The task is to find a crystal with a mean nearest-neighbour distance of 2.470 Å, within 0.030 Å. There are 9 crystals of space group Ama2 to choose from. We calculate them one by one with SevenNet-0+D3(BJ) in SevenNet 0.13.0.

For each candidate we already know the mean atomic mass:

```
candidate,mean atomic mass (u)
Be2SiSnN4,27.61
GaCuS2,49.35
BaMgSe2O7,39.23
BaMgS2O7,30.70
Al2SnO4,33.81
ZnIn2Se4,87.27
InAgS2,71.70
La2YNbO7,51.97
BaMgTe2O7,48.08
```

We choose the next candidate with a rule from earlier results. For crystals of space group Ama2, the mean nearest-neighbour distance is mostly larger when the mean atomic mass is higher.

Our first choice is Be2SiSnN4. The calculated mean nearest-neighbour distance is 1.783 Å. The result is too low. A crystal with a higher mean atomic mass should help. We choose ZnIn2Se4, at 87.27 u, and get 2.539 Å. The result is too high. A crystal with a lower mean atomic mass should help. We choose InAgS2, at 71.70 u, and get 2.467 Å. So this is the crystal we were looking for.